The goal was to identify which of 12 crystals of four elements has a band gap of 1.98 eV to within 0.08 eV. For this purpose, the band gap was calculated with PBEsol in SIESTA 5.4.2, one candidate after another. For each candidate, the formation energy obtained in earlier calculations is given in the table below.

\begin{tabular}{lrr}
\hline
candidate & structure & formation energy (eV/atom) \\
\hline
La2HfZnO6 & Fm-3m & -3.083 \\
Nb2V2CN3 & Imm2 & -1.215 \\
Li12CrMoN8 & P-4m2 & -0.925 \\
MgSnPbSe3 & P3m1 & -0.769 \\
KLiTa2O6 & R32 & -2.884 \\
Ca3CdI2N2 & Cmm2 & -1.036 \\
Ba2TaFeO6 & Fm-3m & -2.831 \\
Si5GeSnC3 & Cm & 0.251 \\
NbAlCN & P4/mmm & -0.775 \\
SiGe2SnO8 & Cmm2 & -1.856 \\
ZrTiTa2Si4 & Pmmm & -0.453 \\
AlGa2SbAs2 & P3m1 & -0.262 \\
\hline
\end{tabular}

Since earlier results for crystals of four elements show that a smaller band gap is mostly found where the formation energy is higher, the search was directed accordingly. The initial calculation, for Si5GeSnC3, gives 0.00 eV. The value falls short of the target, and we therefore selected SiGe2SnO8, whose formation energy of -1.856 eV/atom is lower. Its calculation gives 1.49 eV. A straight line through the last two results puts the target at a formation energy of about -2.549 eV/atom. Of the candidates left, Ba2TaFeO6 comes nearest, with -2.831 eV/atom. It gives 0.15 eV. The result for Ba2TaFeO6 did not follow the expected trend and moved away from the target, a reminder that the formation energy is not all that matters. The search went on from there. As the value lies below the target, the search continued with La2HfZnO6, which has a lower formation energy of -3.083 eV/atom and gives 1.96 eV. This crystal is therefore the one sought, and the search ended after four runs.